Finding the strain along [100] under uniaxial stress that gives Li4BrCl3 (Cmmm) a set mean nearest-neighbour distance

At which strain along [100] under uniaxial stress does the mean nearest-neighbour distance of Li4BrCl3 (Cmmm) come to 2.5748 Å, within 0.0010 Å? We find out with PBE in GPAW 26.7.0. We can run the calculation only at -3, -2, -1 and 0 %.

The first run, at 0 %, gives 2.5965 Å. Physics points the way here: stretching a crystal usually moves its atoms apart. With the value too high, we pick -1 %. The result is 2.5917 Å. The change helps, but too little. The next run goes further, to -3 %, and yields 2.5745 Å. This lies within the tolerance of the target, so the search ends. To hit 2.5748 Å exactly, the setting would be about -2.97 %, by interpolation between the runs.